## Screening crystals that contain phosphorus for a set bulk modulus

The task: find, among 12 crystals that contain phosphorus, a crystal whose bulk modulus comes within 2 GPa of 55 GPa. UPET computes one candidate after the other with PET-MAD-S 1.6. From earlier calculations, the volume per atom of each candidate is known. The values are as follows.

| candidate | structure | volume per atom (Å³) |
|---|---|---|
| Al3P2N | P3m1 | 16.89 |
| GaIn5Sb3P3 | Pm | 29.09 |
| Ba4P2ClF | C2/m | 32.85 |
| Al4Sb2AsP | P3m1 | 25.48 |
| Al2BAsP2 | Imm2 | 18.19 |
| TaNbAsP | Pc | 16.66 |
| AlInP2 | Cm | 23.00 |
| Al4AsP3 | Cm | 21.09 |
| AlP | zinc blende | 20.52 |
| GaAlP2 | P3m1 | 20.43 |
| AlGa2Sb2P | P3m1 | 26.15 |
| Al2BSbP2 | P3m1 | 19.85 |

In earlier results for crystals that contain phosphorus, candidates whose volume per atom is larger mostly have a bulk modulus that is lower. This guides which one the search tries. For AlP, the first candidate, the calculation returns 80 GPa. Too high. We turn to AlInP2, whose volume per atom is larger at 23.00 Å³, and obtain 71 GPa. A straight line through the last two results puts the target at a volume per atom of about 27.41 Å³. Of the remaining candidates, AlGa2Sb2P comes nearest with 26.15 Å³, and it gives 56 GPa. This crystal fits the target, and the search finishes after three runs.